**Looking among crystals of space group P3m1 for one with the wanted band gap**

The task is to pick out, from 10 crystals of space group P3m1, a crystal whose band gap is 0.68 eV within 0.10 eV. Each candidate is calculated in turn with WC, using FLEUR. Before these calculations, the structures had been relaxed with r2SCAN. The table below gives the known mean atomic mass of each candidate.

| candidate | mean atomic mass (u) |
|---|---|
| HfTiVN3 | 53.2 |
| SiC | 20.0 |
| CdZnS2 | 60.5 |
| GaAl3N4 | 25.8 |
| Lu2YSc3O9 | 47.8 |
| CuAuPdSn2 | 120.9 |
| In2CuAg | 100.3 |
| AlCuNF | 30.9 |
| TiCdN2 | 47.1 |
| NbWCN | 75.7 |

What helps here is that, for crystals of space group P3m1, earlier results show a higher mean atomic mass mostly going with a smaller band gap. I picked candidates on that basis.

1. I started with SiC, which gave 1.73 eV.
2. Too high, so the search moved to a higher mean atomic mass. The next candidate, TiCdN2 with 47.1 u, gave 0.63 eV.

That matches the target of 0.68 eV within the tolerance, so this is the crystal I was looking for. It took two runs to find it.